## Selecting from crystals of space group C2 by formation energy

Which of 14 crystals of space group C2 has a formation energy of -1.8934 eV/atom, within 0.1000 eV/atom? The formation energy is calculated for one candidate at a time with r2SCAN in the unnamed plane-wave code.

Each candidate is listed below together with its known mean atomic mass.

```
candidate     mean atomic mass (u)
Li4TiCO6                     15.30
Ge2CO6                       28.14
Y2Sc3AlN6                    35.31
LuYSi2O7                     39.28
ZnSi2SnO7                    32.02
SiO2                         20.03
Sn2CO6                       38.38
Si2CO6                       18.24
MgZn3Se2S2                   55.31
HfTiSi3Ge                    63.87
Ga2Cu2TeS3                   61.29
Ag3Au2Pt                    152.10
Al2GaInB2Sb6                 82.56
GaAg2BTe2Se2                 88.68
```

In earlier results for crystals of space group C2, the mean atomic mass and the formation energy mostly rise together, so that a higher mean atomic mass tends to accompany a higher formation energy. This informs the choice of candidate. The first candidate is Sn2CO6, with a formation energy of -1.3369 eV/atom. The result is too high, so a crystal with a lower mean atomic mass is taken next: SiO2, with a mean atomic mass of 20.03 u. It gives -2.9712 eV/atom. On a linear estimate from the last two results, a mean atomic mass of roughly 32.13 u is required. The nearest remaining candidate is ZnSi2SnO7, at 32.02 u, which yields -2.4321 eV/atom. Since the value falls short of the target, the next candidate has a higher mean atomic mass. This is Y2Sc3AlN6 (35.31 u), which yields -1.8544 eV/atom. This candidate satisfies the target within the tolerance, which completes the search after four runs.